### Finding the biaxial strain in the (001) plane that gives VCoSi (Pnma) the wanted mean nearest-neighbour distance

Using VASP 6.6.1 with PBE, we search for the biaxial strain in the (001) plane at which the mean nearest-neighbour distance of VCoSi (Pnma) comes to 2.3256 Å within 0.0010 Å. The calculations are limited to a fixed set of settings, namely -1, -0.5, 0, +0.5 and +1 %.

We start at 0 %, which gives 2.3336 Å. It is well established that stretching a crystal usually moves its atoms apart. With the current value too high, the sensible next choice is −0.5 %, and it yields 2.3285 Å. A straight line through the last two runs reaches the target at about −0.78 %. The nearest available setting is −1 %, which gives 2.3236 Å. No available setting works here. The neighbouring settings −1 % and −0.5 % bracket the target of 2.3256 Å, yet both miss it by more than the tolerance. The closest result comes from −1 %, at 2.3236 Å. Drawing a straight line between the two results puts the target at roughly −0.80 %.